We ask at which biaxial strain in the (11-20) plane the mean nearest-neighbour distance of AlGaInN3 (P3m1) reaches 2.127 Å, within 0.002 Å, and answer with PBE calculations in Quantum ESPRESSO. Runs are available at -1.5, -0.75, 0, +0.75 and +1.5 % and at no other setting.

We start at 0 % and obtain 2.144 Å. The value so far is too high. Since stretching a crystal usually moves its atoms apart, the search moves to -1.5 %, which gives 2.109 Å.

A straight line through the last two runs reaches the target at about -0.73 %. The nearest available setting, -0.75 %, gives 2.126 Å. This falls inside the tolerance, and no further run is needed.